Calculations with PBEsol in the unnamed code are made for one candidate after another, to find which of 13 crystals of space group P6/mmm has an elastic constant C11 of 109.3 GPa within 10.0 GPa. Earlier calculations give the mean nearest-neighbour distance of each candidate, listed below.

| candidate | mean nearest-neighbour distance (Å) |
|---|---|
| WS3 | 2.32 |
| LuB2 | 2.10 |
| KAs4IO6 | 2.08 |
| MoO3 | 1.90 |
| NaHg2 | 2.99 |
| SrGa2Ir3 | 2.64 |
| Ni3AuSn2 | 2.58 |
| CdRe3Ge2 | 2.62 |
| Ti4Al3 | 2.56 |
| Nb4Cu3 | 2.55 |
| Ti | 2.67 |
| YGa2 | 2.65 |
| Al3Mo4 | 2.55 |

Within crystals of space group P6/mmm, earlier data show that crystals with a larger mean nearest-neighbour distance mostly have a lower elastic constant C11. This is used to direct the search.

The calculation for Ni3AuSn2, the first candidate, gives an elastic constant C11 of 206.9 GPa. This is too high, so a crystal with a larger mean nearest-neighbour distance is taken next: NaHg2, whose mean nearest-neighbour distance is 2.99 Å. It gives 65.9 GPa. The value lies below the target. The next candidate has a smaller mean nearest-neighbour distance: Ti, at 2.67 Å, which gives 206.5 GPa. Status: no match. Wanted mean nearest-neighbour distance: between 2.67 Å and 2.99 Å, as inferred from the results so far and the search rule. Untried candidates in that range: none. Closest result: NaHg2, 65.9 GPa.